The aim is to identify the shear strain between [1-100] and [11-20] for which GaInP2 (P3m1) exhibits a minimum direct gap of 0.36 eV within 0.01 eV. The calculations employ PBE as implemented in SIESTA. In the present work, only the settings 0, +1.8, +3.6 and +5.4 % were accessible to calculation.

The search starts at 0 % and returns 0.47 eV. A result that is too high at the outermost setting leaves only one direction open. The subsequent run therefore used +1.8 %, for which the value was 0.42 eV.

A straight line through the last two runs reaches the target at approximately +4.0 %. The nearest available setting, +3.6 %, gives 0.36 eV. The value thus meets the target of 0.36 eV within the stated tolerance, and the search ends here after three runs.

The following table summarises all runs in the order in which they were performed.

| strain (%) | minimum direct gap (eV) |
|---|---|
| 0 | 0.47 |
| 1.8 | 0.42 |
| 3.6 | 0.36 |